A target density among crystals that contain arsenic

Our search covers 12 crystals that contain arsenic. The target is a density of 3.1 g/cm³ with a tolerance of 0.1 g/cm³. Each step is one calculation with PBE+D3(BJ) in the unnamed plane-wave code.

The mean atomic mass of every candidate is known beforehand and is shown below.

| candidate | structure | mean atomic mass (u) |
|---|---|---|
| Al4B4As3PN4 | P-6m2 | 29 |
| SiGe5AsP5 | Cm | 52 |
| VAsSe4 | P-6m2 | 74 |
| AsPH8F2 | Cm | 13 |
| As4P3I3 | Cm | 77 |
| AlB3As4 | Imm2 | 45 |
| Zn2AsBr | R3m | 71 |
| As4Se2S2Br3Cl | Pm | 66 |
| AsPS3 | P2_1/c | 40 |
| AlBAsN | P-6m2 | 32 |
| LuTlAsCl | R3m | 122 |
| As8Te9 | R-3m | 103 |

We can make use of earlier results for crystals that contain arsenic. In those, the mean atomic mass and the density mostly rise together, so a higher mean atomic mass points to a higher density.

The first candidate is Zn2AsBr, which gives 4.7 g/cm³. The value is above the target. We therefore choose AsPS3, which has a lower mean atomic mass of 40 u, and obtain 3.1 g/cm³. The result lies within the tolerance, so we have found the crystal we wanted after two runs.